### Matching a wanted mean nearest-neighbour distance within a set of crystals that contain yttrium

Among 13 crystals that contain yttrium, one with a mean nearest-neighbour distance of 2.738 Å, within 0.040 Å, is sought. Calculations with MACE-MPA-0 in MACE 0.3.16 are run one candidate at a time. The following table lists the candidates with their mean atomic mass, known beforehand.

```
candidate     structure  mean atomic mass (u)
Y2TiSiO7             Cm                    33
LaYCr2O6             R3                    43
CsRbCa2Y2Te6       Amm2                   103
Y3Al3NiPd2          P-6                    69
LuYTi2O6         P4/mmm                    46
YAsO4          I4_1/amd                    38
YAlO3               R32                    33
Gd3YCu2O8          Amm2                    58
YAl2Ga4InN8          Cm                    41
YAlInN3            Imm2                    45
YScGa4N6             Cm                    41
Y2GaInO6          P-3m1                    46
YScIn2O6          P-3m1                    46
```

Among crystals that contain yttrium, a higher mean atomic mass mostly goes with a larger mean nearest-neighbour distance. This follows from earlier results and guides the search. For CsRbCa2Y2Te6, the first candidate, the calculated mean nearest-neighbour distance is 3.141 Å. Since the value is too high, we move to a lower mean atomic mass. The candidate is Y3Al3NiPd2 (69 u), which gives 2.760 Å. This matches the target of 2.738 Å. The search stops with this crystal.